The goal was to find, among 10 crystals of space group Fm-3m, a crystal with a minimum direct gap of 3.158 eV, give or take 0.100 eV. Candidates were calculated one by one with r2SCAN in VASP 6.6.1. All crystal structures had been relaxed beforehand using PBE.

Each candidate's mean atomic mass was already available and is listed below.

| candidate | mean atomic mass (u) |
|---|---|
| Rb2TeCl6 | 56.80 |
| TiSnPb2O6 | 67.70 |
| Cs2RbInF6 | 58.01 |
| Cs2NaInF6 | 51.76 |
| Ba2HfPbO6 | 75.63 |
| Ba2TiSnO6 | 53.72 |
| Ca6SnPbO2 | 59.84 |
| KLaZr2O6 | 45.64 |
| Cs2LiInF6 | 50.16 |
| Cs2KInF6 | 53.37 |

For crystals of space group Fm-3m, earlier results suggested that a higher mean atomic mass usually meant a smaller minimum direct gap, so the search followed that lead.

Ba2HfPbO6 was calculated first. Its minimum direct gap came to 2.470 eV. The value was too low, pointing to a lower mean atomic mass. The next candidate, TiSnPb2O6 with 67.70 u, gave 3.024 eV. Too low, and the search moved to a lower mean atomic mass, choosing Ca6SnPbO2 (59.84 u), which gave 0.151 eV. Ca6SnPbO2 went against the rule of thumb and moved the result away from the target. Other factors besides the mean atomic mass were at work, and the search continued. With the result too low, the next pick was Cs2LiInF6, whose mean atomic mass was lower at 50.16 u. It gave 6.118 eV. The last two points, on a straight line, placed the target at a mean atomic mass of about 54.96 u. Among those left, Ba2TiSnO6 with 53.72 u came closest. Its result was 3.093 eV. That was close enough to 3.158 eV, so this crystal was the one the search had been looking for. It took five runs.